Which of 10 crystals of three elements reaches a maximum zone-centre phonon frequency without LO shift of 780.4 cm⁻¹ within 20.0 cm⁻¹? I address this with r2SCAN calculations in VASP, one candidate after another.

I start from the mean nearest-neighbour distance values of the candidates, known from earlier calculations and collected in the following table.

```
candidate     structure  mean nearest-neighbour distance (Å)
Ga4PN3            P-43m                               2.0359
Ag3AsO4           P-43n                               1.9586
CsCd4As3         P4/mmm                               2.8797
RuMoSi     half-Heusler                               2.5045
YInAu2          Heusler                               3.0109
KBrO3               R3m                               1.9143
Ba2NCl             R-3m                               2.9227
PbBrCl             Cmmm                               2.9395
NiPtSi     half-Heusler                               2.4100
TaSiGe2           P-4m2                               2.4419
```

Earlier results for crystals of three elements show that those with a larger mean nearest-neighbour distance mostly have a lower maximum zone-centre phonon frequency without LO shift. I use this trend to guide the choice of the next candidate.

YInAu2 is calculated first and gives 147.3 cm⁻¹.

Too low. A crystal with a smaller mean nearest-neighbour distance comes next, namely KBrO3 at 1.9143 Å, which gives 792.1 cm⁻¹.

The value agrees with 780.4 cm⁻¹ within the tolerance, so this crystal is the answer to the search.